To find which of 14 crystals of space group Cm reaches a minimum direct gap of 3.23 eV (within 0.10 eV), I calculated candidates one after the other using PBE in VASP.

The mean atomic mass was already known for every candidate, as listed below.

| candidate | mean atomic mass (u) |
|---|---|
| Ga8AsP7 | 53.1 |
| Zn3HgSe2S2 | 77.3 |
| LuTa2AlSe8 | 99.6 |
| Ti3N2O3 | 27.5 |
| Lu2TaPO8 | 57.5 |
| AlIn2As2P | 72.9 |
| TaNbS5 | 62.0 |
| Al3Ga3Sb2As4 | 69.4 |
| BiSb3Te4S2 | 114.9 |
| ScAlGaInS6 | 44.9 |
| YSc4Al2InN8 | 34.3 |
| Mg2CdHgTe4 | 109.0 |
| HfTiO4 | 48.4 |
| Ta3VN4O4 | 59.5 |

Earlier results for crystals of space group Cm show that those with a higher mean atomic mass mostly have a smaller minimum direct gap, so I used that to guide the choice.

1. I started with Mg2CdHgTe4, which gave 0.89 eV.
2. The value was below the target. Going to a lower mean atomic mass meant HfTiO4, at 48.4 u, which gave 3.17 eV.

Since this is within the tolerance, this crystal is the answer, found after two runs.